This search looked among 9 crystals of space group R3m that contain sulfur for one with a Young's modulus of 66 GPa, within 2 GPa. Candidates were calculated one after another using PET-OMat-S in UPET.

The volume per atom of each candidate was known from earlier calculations and is listed below.

| candidate | volume per atom (Å³) |
|---|---|
| Cd8Te3Se4S | 31.7 |
| NaCrSeS | 19.6 |
| Mg2Zn3SeS4 | 22.0 |
| Cd2TeS | 31.0 |
| Be3CdSe2S2 | 18.4 |
| LiCrSeS | 17.2 |
| Cd5Se4S | 29.1 |
| HfSeS | 24.7 |
| KCrSeS | 22.3 |

Candidates were chosen using a trend seen in earlier results for crystals of space group R3m that contain sulfur, where a larger volume per atom mostly came with a lower Young's modulus.

Cd8Te3Se4S was taken as the first candidate. Its Young's modulus was 37 GPa. To raise the value, a smaller volume per atom was needed. HfSeS, with a volume per atom of 24.7 Å³, came next and gave 67 GPa. The value was within the tolerance, so this crystal was taken as the result of the search.